# Which of the crystals of space group P-6m2 has the wanted minimum direct gap

Here, 14 crystals of space group P-6m2 are candidates, and the task is to find one whose minimum direct gap is 2.681 eV, within 0.080 eV. Minimum direct gap is calculated for each in turn with PBE+D4 in CP2K. Earlier calculations give the mean nearest-neighbour distance for each candidate, as listed below.

| candidate | mean nearest-neighbour distance (Å) |
|---|---|
| La2Se2S | 2.90 |
| InTe | 2.83 |
| Mg3ZnS4 | 2.43 |
| GaSe | 2.46 |
| Mg2PCl | 2.61 |
| GaTlS2 | 2.49 |
| In2SeS | 2.60 |
| Al2SeS | 2.38 |
| Mg3ZnO4 | 2.02 |
| AlBN2 | 1.65 |
| GaTe | 2.56 |
| GaBPN | 1.85 |
| GaInTe2 | 2.70 |
| Ga2SeS | 2.40 |

In earlier results for crystals of space group P-6m2, crystals with a larger mean nearest-neighbour distance mostly show a smaller minimum direct gap, and the candidates are chosen accordingly.

Starting with La2Se2S, the minimum direct gap comes out as 1.424 eV. Since the result is too low, Al2SeS is chosen for its smaller mean nearest-neighbour distance (2.38 Å). It gives 2.301 eV. Drawing a straight line through the last two results points to a mean nearest-neighbour distance of about 2.15 Å. Mg3ZnO4, with 2.02 Å, is nearest among those left and gives 2.703 eV. Here the result falls within the tolerance, identifying this crystal as the one looked for.